The aim is to find the biaxial strain in the (001) plane at which the in-plane stress of NaCl (rock salt) reaches 0.64 GPa, within 0.10 GPa. This is determined with PBE calculations in SIESTA 5.4.2. Runs are available at -2.4, -1.2, +1.2 and +2.4 % and at no intermediate or further settings.

The first run, at +2.4 %, gives 1.12 GPa. The result so far is too high. Since more stretching needs more tensile stress, the next run used -1.2 %, which gave -0.74 GPa. A straight line through the last two runs reaches the target at about +1.5 %. The nearest available setting is +1.2 %, which gives 0.60 GPa. This meets the target within the tolerance. The search stops here, with three runs made in total.